The aim is to find, among 12 crystals that contain chromium, a crystal whose mean nearest-neighbour distance is 2.06 Å to within 0.03 Å. Candidates are calculated one after another using PBEsol in VASP 6.6.1. Known values of mean atomic mass for the candidates are listed in the following table.

```
candidate          mean atomic mass (u)
CrOsSb3As (Pm)                    113.7
Cr5SiB2 (I4/mcm)                   38.7
TiCrSb2 (P-3m1)                    85.8
Nb2Cr2C3 (I4/mmm)                  46.5
LiCr4BiO8 (I-4m2)                  39.4
CrWS6 (P4/mmm)                     53.5
HfCrCuSe4 (P2/m)                   87.1
HfTiCrN3 (P3m1)                    53.4
MgCr2O4 (spinel)                   27.5
VCrO4 (Cmcm)                       27.8
VCr2Te4 (C2/m)                     95.0
K3LiCr2O8 (P-3m1)                  25.4
```

For crystals that contain chromium, previous results indicate that the mean nearest-neighbour distance is mostly larger where the mean atomic mass is higher. The choice of candidates is guided accordingly.

The first result, for VCrO4, is 1.75 Å. The value lies below the target. Moving to a higher mean atomic mass, the next choice is CrWS6 (mean atomic mass: 53.5 u), with the result 2.26 Å. A straight line through the last two results puts the target at a mean atomic mass of about 43.4 u. Of the remaining candidates, Nb2Cr2C3 comes closest (46.5 u), and it gives 2.04 Å. This is the crystal that was sought, and the search ends here.